Selection of films with (11-20) faces by surface energy

The task is to identify which of 11 films with (11-20) faces has a surface energy of 1.25 J/m², within 0.04 J/m². The surface energy is calculated for one candidate at a time with PBEsol in VASP. The table below lists the mean nearest-neighbour distance of each candidate, as known from earlier calculations.

| candidate | crystal structure | film | mean nearest-neighbour distance (Å) |
|---|---|---|---|
| GaAlN2(11-20) | R3m | 7.8 Å | 1.86 |
| AlIn4AsP4(11-20) | R3m | 6.2 Å | 2.48 |
| GaInO3(11-20) | R3c | 7.9 Å | 1.94 |
| InAgS2(11-20) | P3m1 | 4.1 Å | 2.40 |
| Ga3AsP2(11-20) | P3m1 | 7.8 Å | 2.35 |
| SrCeO3(11-20) | P3m1 | 3.8 Å | 2.15 |
| AlInP2(11-20) | R3m | 4.0 Å | 2.35 |
| ZrHfSe4(11-20) | R-3m | 4.9 Å | 2.61 |
| Al3In2As5(11-20) | R3m | 6.2 Å | 2.48 |
| PtSn(11-20) | NiAs type | 8.2 Å | 2.67 |
| HgP2(11-20) | P6_3/mmc | 6.6 Å | 2.37 |

Previous results for films with (11-20) faces suggest that a larger mean nearest-neighbour distance is mostly accompanied by a lower surface energy. The next candidate is chosen on this basis. For InAgS2(11-20), the first candidate, the calculated surface energy is 0.23 J/m². With the result too low, a candidate with a smaller mean nearest-neighbour distance is selected, namely GaInO3(11-20) at 1.94 Å. It yields 1.27 J/m². The search is therefore complete, with this crystal as the result after two runs.